Using PET-MAD-S 1.6 in UPET, we determined the strain along [110] under uniaxial stress required for the volume per atom of ZrTiPb2O6 (P4mm) to equal 13.778 Å³ within 0.007 Å³. Runs are available at 0, +0.75, +1.5 and +2.25 % and at no other settings.

The search started at 0 %, where the value obtained was 13.740 Å³. It is known that stretching a crystal usually gives it more volume. With the current value too low, the search moved to +1.5 %, where the result was 13.798 Å³. The last two results, joined by a straight line, point to about +0.98 %. A calculation at the nearest available setting, +0.75 %, gave 13.765 Å³. No setting met the tolerance. The target of 13.778 Å³ lies between the results for +0.75 % and +1.5 %, which are neighbouring settings, but neither result is close enough. The nearer of the two is +0.75 %, with 13.765 Å³, and linear interpolation between them places the target at about +1.05 %.